The question: at which biaxial strain in the (0001) plane does the density of TiCrC2 (R-3m) reach 5.62 g/cm³, within 0.01 g/cm³? Calculations with PET-MAD-S 1.6 in UPET 0.3.1 answer it. Only the settings -1.6, -0.8, 0, +0.8 and +1.6 % are open to us.

At -0.8 %, the first run yields 5.68 g/cm³.

At this point the value is too high. A known fact helps here: stretching a crystal usually lowers its density. It points the search toward 0 %. The value for 0 % is 5.62 g/cm³.

This falls within the tolerance. No further runs are needed.